At which pressure does K2NaAsCl6 (Fm-3m) attain a mean nearest-neighbour distance of 2.66 Å, within a tolerance of 0.01 Å? Calculations with PBEsol in GPAW are used to answer this. Calculations are available only at the following settings: 0, 1, 2 and 4 GPa.

Starting at 4 GPa, the value obtained is 2.63 Å.

With the value too low, the relation that pressure usually brings the atoms closer together determines the side on which to continue. The run at 2 GPa returns 2.67 Å.

At 2 GPa, the value of 2.67 Å is sufficiently close to 2.66 Å. In total, two runs were needed.